### Tuning the density of Ga3InN4 (Cm) through the biaxial strain in the (100) plane

We look for the biaxial strain in the (100) plane that brings the density of Ga3InN4 (Cm) to 6.195 g/cm³ (tolerance 0.006 g/cm³), calculating with CHGNet 0.3.0 in the chgnet package. The available settings are -1, -0.5, 0, +0.5 and +1 %, and no others.

The first run, at 0 %, gives 6.213 g/cm³. The value so far is too high. Since stretching a crystal usually lowers its density, the next setting to try is +0.5 %. It gives 6.183 g/cm³. No available setting hits 6.195 g/cm³. It lies between the results of the neighbouring settings 0 % and +0.5 %, and both miss the tolerance. Closest is +0.5 % at 6.183 g/cm³. By linear interpolation, the target would be reached at about +0.30 %.